This section looks for the biaxial strain in the (001) plane at which the band gap of Na2Mg2CS (P4mm) comes to 1.230 eV (to within 0.010 eV). The calculations use HSE06@PBE in GPAW. The calculations use structures that had previously been relaxed with PBEsol. The choice of settings is limited to -1.5, -0.75, 0, +0.75 and +1.5 %, and no further values can be calculated.

At 0 %, the starting point, the result is 1.365 eV.

The value is too high. A single run cannot tell us in which direction to move, so we try −1.5 % next, which gives 1.523 eV.

The last two points, joined by a straight line, reach the target at about +1.28 %. The closest available setting, +1.5 %, gives 1.236 eV.

This is within the tolerance of the target, and the search is complete.